Calculations with MACE-MPA-0, run in MACE, can tell us at which strain along [110] under uniaxial stress the uniaxial stress of HgTe (zinc blende) comes to -0.3 GPa, within a tolerance of 0.1 GPa. Only the following settings can be computed: -1.6, -0.8, +0.8 and +1.6 %.

At -1.6 %, the starting point, the result is -0.6 GPa. With the current result too low, physics offers a clear hint: more stretching needs more tensile stress. Following that hint, the search moves to +0.8 %, which gives 0.3 GPa. The last two points, joined by a straight line, suggest about -0.80 %. So the next run is at -0.8 %, the nearest setting, with a result of -0.3 GPa. With this, the target of -0.3 GPa is met within the tolerance, and no further runs are needed.